The aim is to find the biaxial strain in the (0001) plane at which the band gap of SiC (P3m1) equals 0.415 eV to within 0.020 eV. I use PBE calculations carried out with VASP. Only the settings -1.5, -0.75, 0, +0.75 and +1.5 % could be computed, so the answer has to be chosen from among them.

My first run, at +0.75 %, gives 0.706 eV.

Since the result is too high and one run does not indicate the direction, I add a run at -0.75 %, which gives 0.514 eV.

A linear estimate from the last two points gives about -1.52 %. I therefore run at -1.5 %, the nearest available setting, and get 0.402 eV.

The result agrees with 0.415 eV within the tolerance, which concluded the search. In total I made three runs.